At which biaxial strain in the (010) plane does the volume per atom of TiGeO4 (Cmmm) come to 9.978 Å³, within 0.010 Å³? I tried to answer this with PET-OMAD-S calculations in UPET. The settings available to me were limited to -0.5, 0, +0.5 and +1 %.

I began with 0 %, which gives 9.892 Å³. So far the value was too low. It is well established that stretching a crystal usually gives it more volume, so the next setting to try was +0.5 %, and it gave 9.977 Å³. This falls within the tolerance, and I stopped there.